The target is a minimum optical phonon frequency of 202.9 cm⁻¹ for Mg2GeO4 (spinel), within 0.8 cm⁻¹, and the setting to be found is the pressure. All runs use rigid-ion Morse in LAMMPS. Runs are possible at 0, 3, 6 and 9 GPa and at no other setting.

A first run at 0 GPa gives 192.8 cm⁻¹.

The starting setting sat at the edge of what is available, and the value it produced is too low. That leaves only settings on one side. Running 6 GPa next gives 201.3 cm⁻¹.

That step was in the right direction but too short. We go further, to 9 GPa, which gives 205.1 cm⁻¹.

The search ends without a setting inside the tolerance. Settings 6 GPa and 9 GPa are neighbours, and their results bracket 202.9 cm⁻¹ without either falling within range. Of the two, 6 GPa comes closest with 201.3 cm⁻¹. Interpolating linearly between them puts the target at about 7.3 GPa.